For HgPSe2 (R-3m), the pressure giving a mean nearest-neighbour distance of 2.7307 Å, within 0.0010 Å, was sought. The runs used PBE in VASP 6.6.1. Runs were available for 0, 0.5, 1 and 1.5 GPa, and only for these.

The first run, at 0 GPa, gave 2.7436 Å. The result up to this point was too high, and pressure usually brings the atoms closer together. The search accordingly moved to 1 GPa, where the value was 2.7300 Å. Since this met the target within the tolerance, the search was complete after two runs. By interpolating between the runs, the setting for exactly 2.7307 Å was estimated at about 0.949 GPa.